For BaLiP (P6_3/mmc), the question was at which share of Ba replaced by Sr its density would equal 3.668 g/cm³, within 0.030 g/cm³. It was answered with LDA calculations run in GPAW 26.7.0. The settings open to the runs were limited to 0, 25, 50, 75 and 100 %.

At 25 %, the first result was 3.857 g/cm³.
Since the result was too high and a single run did not show the direction, 75 % was tried next. The value there was 3.514 g/cm³.
The straight line through the two latest points met the target at about 53 %. At 50 %, the nearest available setting, the result was 3.683 g/cm³.
The result matched the target of 3.668 g/cm³ within the tolerance, and no further runs were made.

All runs described above are listed below in the order in which they were carried out.

```
share replaced (%)	density (g/cm³)
25	3.857
75	3.514
50	3.683
```